Finding which of the 9 crystals that contain hydrogen has a Fermi velocity of 3.257 ×10⁵ m/s, within 0.200 ×10⁵ m/s, meant calculating the candidates one after the other, which I did with PBE in CP2K.

From earlier calculations, the volume per atom of each candidate is already known, as the table below shows.

\begin{tabular}{lrr}
\hline
candidate & structure & volume per atom (Å³) \\
\hline
V2H & C2/m & 9.70 \\
TaNiH & Amm2 & 10.28 \\
LaH2 & fluorite & 15.09 \\
SnH2 & fluorite & 13.58 \\
MoH & P4\_2/mmc & 9.61 \\
HfH2 & fluorite & 8.74 \\
ZrH2 & fluorite & 9.36 \\
GaCdGeH & P3m1 & 18.99 \\
Ta2H & C2/m & 12.80 \\
\hline
\end{tabular}

The choice was guided by earlier results for crystals that contain hydrogen, where those with a larger volume per atom mostly also have a higher Fermi velocity.

My first choice was HfH2, and its Fermi velocity turned out to be 2.816 ×10⁵ m/s. The value fell short, so I went on to ZrH2, whose volume per atom of 9.36 Å³ is larger. It came out at 2.597 ×10⁵ m/s. Contrary to the rule of thumb, ZrH2 took the value further from the target, which shows that the volume per atom does not decide everything. The search went on nonetheless. To bring the value up, the next candidate needed a larger volume per atom, so I took TaNiH (10.28 Å³), which gave 4.004 ×10⁵ m/s. From a straight line through the last two results I estimated a volume per atom of about 9.79 Å³, and V2H, at 9.70 Å³, was the closest one still untried. Its result was 3.333 ×10⁵ m/s. That makes this crystal the one being looked for, and the search stops here.